# How to set the biaxial strain in its plane so that MoTeSe (single layer) reaches a chosen electron affinity

At what biaxial strain in its plane does MoTeSe (single layer) reach an electron affinity of 4.583 eV, to within 0.020 eV? Calculations with LDA in Quantum ESPRESSO 7.5 can settle this. Before these calculations, the structures had been relaxed with a different method, r2SCAN. The choice is limited to 0, +1.2, +2.4 and +3.6 %, so any answer has to be one of those.

The first run, at 0 %, gives 4.174 eV. Since the opening run sat at an extreme of the available settings and fell short, there is only one direction left to go. The next choice is therefore +2.4 %, which gives 4.449 eV. Fitting a straight line to the last two runs suggests +3.6 %. The closest setting on offer is +3.6 %, and the result is 4.592 eV. That meets the target within the tolerance, and the search ends here.